We look for a crystal among 11 crystals of space group Pm that contain oxygen whose effective electron mass is 0.78 mₑ, to within 0.03 mₑ. Each candidate is calculated in turn, using r2SCAN in the unnamed code. Earlier calculations give the band gap for every candidate. The following table lists them.

```
candidate      band gap (eV)
Mg2ZnCdO4               1.73
MgZnBi4O12              0.40
Ta2NbPO10               2.14
Y7ScO12                 3.29
HfTiSiGeO8              2.30
Ba4ZnCd3Se4O4           0.98
Gd3YSc4O12              4.51
Al4SnPbO8               4.08
BaZnSeO                 1.34
Mg4ZnCdO6               3.19
Al2Cu2SO3               0.42
```

Earlier results indicate a rule for crystals of space group Pm that contain oxygen. Those with a larger band gap mostly show a larger effective electron mass. The search relies on this rule.

Candidate one is Mg4ZnCdO6. Its calculated effective electron mass is 0.32 mₑ.

The result falls short of the target. So we choose Al4SnPbO8, whose band gap is larger at 4.08 eV. Its result is 0.82 mₑ.

Too high, so we move to a smaller band gap. The candidate is Y7ScO12, at 3.29 eV. The calculation yields 0.79 mₑ.

This crystal fulfils the target of 0.78 mₑ. The search is complete.